A search over germanium-doped crystals that contain carbon for a given maximum gap near the Fermi level

We want to find, among 8 germanium-doped crystals that contain carbon, one with a maximum gap near the Fermi level of 2.52 eV, give or take 0.08 eV. I calculate the maximum gap near the Fermi level with r2SCAN in VASP 6.6.1 for one candidate after the other. Earlier calculations give the change in volume per atom for every candidate, as follows:

| candidate | crystal structure | defect | change in volume (%) |
|---|---|---|---|
| SiC | P6_3mc | Ge-doped, cell of 32 atoms | 0.930 |
| Sc4C3 | I-43d | Ge-doped, cell of 28 atoms | 5.327 |
| Si4SnC5 | Cm | Ge-doped, cell of 30 atoms | 0.987 |
| SiC2N4 | Pn-3m | Ge-doped, cell of 56 atoms | -2.994 |
| LiBC | P6_3/mmc | Ge-doped, cell of 54 atoms | 3.506 |
| Ag2CO3 | P2_1/m | Ge-doped, cell of 36 atoms | 2.809 |
| Al4C3 | R-3m | Ge-doped, cell of 28 atoms | 1.101 |
| Si5SnC6 | Cm | Ge-doped, cell of 24 atoms | 1.233 |

The choice was guided by earlier results for germanium-doped crystals that contain carbon, where those with a larger change in volume per atom mostly had a smaller maximum gap near the Fermi level.

First came Ge-doped LiBC. Its maximum gap near the Fermi level came out at 1.04 eV. The result lies below the target. The next candidate was Ge-doped SiC, with a smaller change in volume per atom of 0.930 %, and it gave 2.57 eV. Since that is close enough to 2.52 eV, this crystal is the one the search was meant to find, and the search ends after two runs.